## Search for a target electron affinity among films with (100) faces

Which of 12 films with (100) faces has an electron affinity of 3.0 eV, within 0.1 eV? The electron affinity is calculated for one candidate at a time with HSE06@PBE in GPAW 26.7.0. Structures had previously been relaxed with PBE. Earlier calculations give the following band gaps for the candidates.

```
candidate	crystal structure	film	band gap (eV)
SiGe4(100)	C2/m	5.8 Å, H-capped	2.341
Si3Pb2C5(100)	C2	3.7 Å	0.956
GaIn2N3(100)	Cmc2_1	15.6 Å	1.204
AlGa4P5(100)	I-4	17.4 Å	1.855
MgZn2SeS2(100)	I-4m2	4.0 Å	3.686
KClO3(100)	Pnma	6.9 Å	6.929
Na5I2Cl3(100)	C2/m	18.4 Å	4.461
Al2GaAs3(100)	I-4m2	6.1 Å	0.959
Ga5SbP4(100)	Imm2	8.0 Å	1.789
Pb2SeS(100)	Pmmn	8.6 Å	1.862
InHO2(100)	Pmn2_1	13.3 Å	3.061
MgZnF4(100)	Cmmm	10.1 Å	6.456
```

The choice is guided by earlier results for films with (100) faces, in which the electron affinity is mostly smaller where the band gap is larger.

Calculation begins with Ga5SbP4(100), whose electron affinity is 3.8 eV. Too high, so the search turns to a larger band gap, choosing InHO2(100) (3.061 eV), which gives 4.7 eV. Contrary to the rule of thumb, InHO2(100) departs further from the target, showing that band gap does not decide alone. To lower the result, KClO3(100), with a larger band gap of 6.929 eV, is calculated next: 0.8 eV. The last two results, joined by a straight line, point to a band gap near 4.747 eV. Among those left, Na5I2Cl3(100) at 4.461 eV is closest, and it gives 2.8 eV. From the last two results, a linear estimate gives a band gap of about 4.214 eV. The closest candidate left is MgZn2SeS2(100) (3.686 eV), which gives 3.0 eV. MgZn2SeS2(100) meets the target of 3.0 eV with 3.0 eV, after five runs.